**Search over biaxial strain in the (010) plane for a target density in Al3B5As8 (Cm)**

Below, the biaxial strain in the (010) plane is varied for Al3B5As8 (Cm) until its density lies within 0.01 g/cm³ of 4.32 g/cm³. The calculations were done in VASP with r2SCAN. Keep in mind that runs exist for -2, -1, 0, +1 and +2 % only.

Starting at 0 %, we obtain 4.38 g/cm³.

Given that the value is too high and that stretching a crystal usually lowers its density, the appropriate next setting is +1 %. It yields 4.32 g/cm³. This meets the target within the tolerance. In total the search took two runs.